### Setting the band gap of ZrPbBr6 (single layer) by biaxial strain in its plane

The aim is to find the biaxial strain in its plane at which ZrPbBr6 (single layer) has a band gap of 2.63 eV within 0.01 eV, using PBEsol calculations in Quantum ESPRESSO 7.5. Runs are available only at -3, -1.5, 0, +1.5 and +3 %.

We begin at −1.5 % and obtain 2.68 eV. Above target. A second point at 0 % is needed to see the direction and gives 2.72 eV. From the last two runs, a straight line places the target at roughly −3.4 %, so the nearest available setting, −3 %, is run next and gives 2.63 eV. This meets the target of 2.63 eV within the allowed deviation. No further runs are needed.